Screening of crystals that contain indium for a target Young's modulus

Among 11 crystals that contain indium, a crystal with a Young's modulus of 107 GPa (tolerance 7 GPa) is sought. Candidates are calculated one after the other with PBE using Quantum ESPRESSO. The volume per atom of each candidate is known from earlier calculations and is listed in the following table.

\begin{tabular}{lrr}
\hline
candidate & structure & volume per atom (Å³) \\
\hline
AlInO3 & cubic perovskite & 10.3 \\
BaIn2SbP & P6\_3mc & 32.9 \\
AlInS3 & R3c & 19.9 \\
InBiN2 & R-3m & 15.2 \\
Sc2GaInN4 & Cmmm & 11.5 \\
AlInCu2O4 & C2/m & 12.2 \\
LiIn & CsCl type & 19.6 \\
CaIn & CsCl type & 28.8 \\
AlGaInP3 & Cm & 22.5 \\
Al2GaInP4 & R3m & 22.2 \\
InAlSb2 & P-4m2 & 33.0 \\
\hline
\end{tabular}

In earlier results for crystals that contain indium, the volume per atom and the Young's modulus mostly change in opposite directions: a larger volume per atom is accompanied by a lower Young's modulus. The choice of candidates follows this trend. A first calculation is made for Sc2GaInN4, giving 288 GPa. Since the result is too high, a larger volume per atom is required. The candidate CaIn (28.8 Å³) gives 48 GPa. By a straight line through the last two points, the target lies near a volume per atom of 24.5 Å³. AlGaInP3, with 22.5 Å³, comes closest and gives 106 GPa. The crystal sought is AlGaInP3, with a value of 106 GPa.